# Screening crystals that contain magnesium for a given formation energy

Which of the 11 crystals that contain magnesium has a formation energy of -0.375 eV/atom, to within 0.050 eV/atom? Calculations with PET-MAD-S 1.6 in UPET answer this, taking one candidate at a time.

Values of mean nearest-neighbour distance for the candidates, from earlier calculations:

| candidate | mean nearest-neighbour distance (Å) |
|---|---|
| Li2MgPb (P6_3/mmc) | 2.85 |
| MgPd3N3F3 (Pm) | 1.91 |
| Mg5Cd3S8 (P222) | 2.47 |
| MgZnCd2TeS3 (Pm) | 2.46 |
| Mg3ZnCd2Se3S3 (Cm) | 2.46 |
| Mg5TeS4 (R3m) | 2.48 |
| MgHg4Te3Se2 (I-4m2) | 2.74 |
| MgSnTeSe (P3m1) | 2.73 |
| MgF2 (Pa-3) | 2.01 |
| Mg4HfN4 (P-43m) | 2.09 |
| Li2MgSn (P6_3/mmc) | 2.81 |

Rule from earlier results, limited to crystals that contain magnesium: a larger mean nearest-neighbour distance mostly goes with a higher formation energy. This rule guides the choice.

MgF2 is calculated first. Its formation energy is -3.803 eV/atom. The value is below the target, which calls for a larger mean nearest-neighbour distance. Li2MgPb, at 2.85 Å, gives -0.308 eV/atom. A linear estimate gives about 2.83 Å for the mean nearest-neighbour distance required. Among the candidates not yet calculated, Li2MgSn is closest at 2.81 Å. Its result is -0.371 eV/atom. The target of -0.375 eV/atom is met by Li2MgSn, at -0.371 eV/atom, after three runs.